### Searching crystals of space group I-4 for a wanted effective electron mass

Among 11 crystals of space group I-4, we are looking for one whose effective electron mass is 0.253 mₑ, to within 0.020 mₑ. Each candidate is calculated in turn with PBEsol in VASP 6.6.1. Earlier calculations provide the band gap of every candidate, as listed here.

| candidate | band gap (eV) |
|---|---|
| ZrTi2SnO8 | 2.345 |
| MgAg2SiS4 | 1.720 |
| MgAg2SiO4 | 0.568 |
| Li2LuYF8 | 7.333 |
| MgAg2SiSe4 | 1.038 |
| Li2AlGaTe4 | 1.657 |
| YAlGa2N4 | 2.012 |
| CaCdSn2P4 | 0.758 |
| Li2BeSnS4 | 2.516 |
| ZnHgSiS4 | 1.648 |
| MgAg2SiTe4 | 0.824 |

We can use what earlier results tell us about crystals of space group I-4. In these, the ones with a larger band gap mostly also have a larger effective electron mass, and this steers the search.

First up is MgAg2SiTe4. Its effective electron mass is 0.101 mₑ. The result is below the target. We therefore move to a larger band gap and try MgAg2SiS4 (1.720 eV), which gives 0.220 mₑ. Drawing a straight line through the last two results, we expect the target near a band gap of 1.968 eV. The closest remaining candidate is YAlGa2N4, at 2.012 eV, which gives 0.253 mₑ. This is the crystal we were looking for.